Which of 10 films with (001) faces that contain boron has a work function of 5.1 eV, within 0.1 eV? We calculate the work function for one candidate at a time with PBEsol in GPAW.

From earlier calculations, the mean nearest-neighbour distance of every candidate is already known:

```
candidate     crystal structure                    film  mean nearest-neighbour distance (Å)
Ni3B2C(001)                   –   9 Å, C at the surface                                 1.88
Co4BP3(001)                   –  11 Å, B at the surface                                 2.12
CoWB(001)                  Pnma                   9.8 Å                                 2.14
ScB12(001)                Fm-3m                   3.7 Å                                 1.73
Al3B2N5(001)                  –  10 Å, B at the surface                                 1.79
TiB(001)                   Pnma                   6.8 Å                                 2.00
Ta3W2B5(001)                  –   8 Å, W at the surface                                 2.05
ZrB12(001)                Fm-3m                  11.1 Å                                 1.74
Co2MoB4(001)               Immm                  12.4 Å                                 1.93
CrB(001)                   Cmcm                   8.7 Å                                 1.94
```

Earlier results for films with (001) faces that contain boron show that those with a larger mean nearest-neighbour distance mostly have a smaller work function. This guides the choice of the next candidate.

For the first candidate, ZrB12(001), the calculation yields a work function of 5.3 eV.

Too high, so we turn to Ni3B2C(001), whose mean nearest-neighbour distance of 1.88 Å is larger. It gives 5.3 eV.

The result lies above the target. We move to a larger mean nearest-neighbour distance and take Co2MoB4(001) (1.93 Å), which yields 5.1 eV.

This crystal matches the target of 5.1 eV, so no further candidate is needed.